Using Quantum ESPRESSO at the PBE level, we search for the biaxial strain in the (0001) plane at which the volume per atom of Sc4AlN5 (R-3m) equals 11.224 Å³ within 0.030 Å³. The set of settings at which runs were possible comprises 0, +1, +2 and +3 % and no others.

An initial calculation at 0 % yields 10.881 Å³. The current value is too low. As stretching a crystal usually gives it more volume, the appropriate next setting is +1 %, for which the calculation returned 11.058 Å³. The straight line through the preceding two runs meets the target at roughly +1.9 %. At the nearest available setting, +2 %, the result is 11.234 Å³. This value lies within the tolerance, and the search therefore ends after three runs.